I wanted the shear strain between [1-100] and [11-20] at which BN (wurtzite) has a band gap of 4.854 eV, to within 0.007 eV. To find it, I ran PBEsol in VASP. I have 0, +1.12, +2.25 and +3.38 % to choose from when setting up runs, and nothing in between.

Starting at 0 %, I get 4.949 eV. Since the starting setting was already an extreme one and the result was too high, I could only move in one direction. The next run, with +2.25 %, gives 4.855 eV. That is within the tolerance, so the search ends here.